**Adjusting the share of Ge replaced by C to bring SiGeO4 (C222_1) to a target lattice parameter b**

The task is to find the share of Ge replaced by C for which the lattice parameter b of SiGeO4 (C222_1) equals 6.5636 Å, allowing 0.0300 Å. Runs are done with PBE in the unnamed code. We are restricted to 0, 25, 50, 75 and 100 %. Any other setting cannot be run.

First run at 25 %: 6.9734 Å. That is above the target. With only one point the direction is unclear, so a second run at 0 %, giving 7.1864 Å.

From a linear estimate the target lies at about 73 %. The run at 75 %, as near as is available, gives 6.5814 Å. This is close enough to 6.5636 Å, so the search ends here, after three runs.

The table below gives every run, in the order carried out.

| share replaced (%) | b (Å) |
|---|---|
| 25 | 6.9734 |
| 0 | 7.1864 |
| 75 | 6.5814 |